**The minimum direct gap of BaTiO3 (Amm2) as a function of strain along [001] under uniaxial stress: locating a target value**

We look for the strain along [001] under uniaxial stress that brings the minimum direct gap of BaTiO3 (Amm2) to 2.222 eV, allowing a tolerance of 0.010 eV. The calculations use LDA in SIESTA. Since calculations could be done at -1.5, -0.75, 0, +0.75 and +1.5 % only, the question must be answered among these values.

At 0 %, the starting point, the result is 2.179 eV. We are below the target, but one result is not enough to fix the direction. A run at -0.75 % gives 2.095 eV.

The last step went the wrong way, so the next run is at +0.75 %, on the other side. It gives 2.225 eV. This is within the tolerance, so the search ends here. For the record, interpolating between the runs gives about +0.701 % as the setting for exactly 2.222 eV.